**A target mean nearest-neighbour distance among crystals that contain barium**

The search covers 10 crystals that contain barium. The target is a mean nearest-neighbour distance of 2.82 Å with a tolerance of 0.05 Å, and each candidate is calculated singly with PBE in GPAW.

The following table gives the known mean atomic mass of each candidate.

```
candidate	mean atomic mass (u)
BaGa4Ag3 (P4/mmm)	92.48
CsBaBr2Cl (P4/mmm)	93.10
Ba3Nb2CdO9 (P-3m1)	56.95
Ba2CaSn3O9 (Amm2)	54.32
BaSrMnSnO6 (P3m1)	49.46
BaSrCl4 (Pmmn)	61.12
BaSrZr2O6 (Fm-3m)	50.34
Ba2ZnWO6 (Fm-3m)	61.99
Ba3BiAs (P6_3/mmc)	139.18
BaGa4Cu3 (P4/mmm)	75.86
```

Among crystals that contain barium, the mean atomic mass and the mean nearest-neighbour distance mostly rise together, according to earlier results. The search uses this relation.

First, BaSrMnSnO6 is examined. Its mean nearest-neighbour distance is 2.11 Å.

Since the result is too low, a candidate with a higher mean atomic mass is chosen. BaGa4Ag3 has a mean atomic mass of 92.48 u and gives 2.82 Å.

It meets the target of 2.82 Å within the tolerance. The search ends after two runs.